We search for the strain along [001] under uniaxial stress that brings the magnetocrystalline anisotropy per volume of CoPt3 (Cu3Au type) to -0.67 MJ/m³. The tolerance is 0.06 MJ/m³. All runs use WC in GPAW 26.7.0. The geometries used here were relaxed with PBEsol first. Calculations can be done for -1, -0.5, 0, +0.5 and +1 % and for no other setting.

The search begins with a run at 0 %, which gives 0.00 MJ/m³. This is too high. One run does not show which way to go. A second run at +1 % gives 0.52 MJ/m³. A linear estimate from the last two runs points to about −1.29 %. We run at −1 %, the closest setting available. The result is -0.64 MJ/m³. The result lies within the tolerance. No further runs are needed.